On the share of Ge replaced by Si required for a given heat capacity at 300 K of Ge (diamond)

Calculations with PBEsol, performed in Quantum ESPRESSO, are used to determine the share of Ge replaced by Si at which Ge (diamond) attains a heat capacity at 300 K of 21.50 J/(K·mol of atoms), to within 0.20 J/(K·mol of atoms). The set of settings at which calculations were possible is limited to 0, 12.5, 50, 87.5 and 100 %.

Calculated at 100 %, the value is 19.98 J/(K·mol of atoms). A value that is too low at an extreme setting leaves only one direction open. Accordingly, 50 % was examined next, and it gave 21.59 J/(K·mol of atoms). This value meets the target of 21.50 J/(K·mol of atoms) within the tolerance, so no further runs are required.